Solution: tuning the transverse strain of Ta2Al (P4_2/mnm) through the strain along [110] under uniaxial stress

I search for the strain along [110] under uniaxial stress at which the transverse strain of Ta2Al (P4_2/mnm) comes to -0.192 %, accepting a deviation of 0.030 %. Each run is a PBEsol calculation in VASP. I can only carry out calculations at -1, -0.5, +0.5 and +1 % and at no other setting.

I start at +0.5 %, which gives -0.129 %.

With the value too high, I use the fact that a crystal that is stretched in one direction usually shrinks across it and pick +1 % next. This gives -0.256 %.

No setting meets the tolerance. +0.5 % and +1 % are neighbours and bracket the target of -0.192 %, yet both miss it. I take +0.5 % as the closest, with -0.129 %, and note that linear interpolation puts the target at about +0.75 %.